Which biaxial strain in the (0001) plane gives In2SeS (P-6m2) the wanted mean nearest-neighbour distance

For In2SeS (P-6m2), the biaxial strain in the (0001) plane giving a mean nearest-neighbour distance of 2.6248 Å within 0.0020 Å is sought by calculation (PBE+D3, CP2K 2026.2). Only the following settings are open for runs: -1.6, -0.8, 0, +0.8 and +1.6 %.

Initial setting 0 %. Result: 2.6095 Å. With the value too low, +0.8 % is taken next, since stretching a crystal usually moves its atoms apart. Obtained: 2.6174 Å.

A linear estimate gives about +1.55 %. Run at +1.6 %, nearest possible: 2.6253 Å. That meets the target 2.6248 Å within tolerance. Search stopped after three runs.